## The biaxial strain in the (0001) plane needed for a set strain normal to the plane of MnFeCo3Ni3 (R-3m)

Runs with PBEsol in GPAW 26.7.0 are to find the biaxial strain in the (0001) plane at which the strain normal to the plane of MnFeCo3Ni3 (R-3m) is −0.7 %, within 0.1 %. Only -1.5, -0.75, +0.75 and +1.5 % are available as settings.

The first setting, −0.75 %, gives 0.3 %.

So far the value is too high. It is known that a crystal that is stretched in a plane usually gets thinner across it, so the next run uses +1.5 % and gives −0.7 %.

That meets the target of −0.7 % within tolerance after two runs. Search complete.